A search among crystals of three elements for a given mean nearest-neighbour distance

Among 12 crystals of three elements, one with a mean nearest-neighbour distance of 2.247 Å, within 0.040 Å, is sought. Calculations with PBE in VASP 6.6.1 are run one candidate at a time.

All candidates have a known mean atomic mass. The table gives these values.

| candidate | structure | mean atomic mass (u) |
|---|---|---|
| ZrV2N3 | C2/m | 39.2 |
| LiIn3Pt2 | R3m | 123.6 |
| Nb2CO | R-3m | 53.5 |
| NaLiH2 | P4/mmm | 8.0 |
| Ga4Sb3As | I-42m | 89.9 |
| SnPN3 | Amm2 | 38.3 |
| Cs2IF | P4/mbm | 102.9 |
| ZnSnSe2 | P4/mmm | 85.5 |
| MgCo7O8 | P3m1 | 35.3 |
| CoNiPt2 | Cmmm | 126.9 |
| GaAg2Pt | F-43m | 120.1 |
| Hg4PbS5 | Imm2 | 117.0 |

Earlier results for crystals of three elements show a trend. Those with a higher mean atomic mass mostly have a larger mean nearest-neighbour distance. We use this to guide the choice.

The search begins with Ga4Sb3As. Its mean nearest-neighbour distance is 2.582 Å.

The value exceeds the target. Nb2CO, whose mean atomic mass is lower at 53.5 u, is calculated next. It gives 2.209 Å.

This matches the target of 2.247 Å. The search stops with this crystal.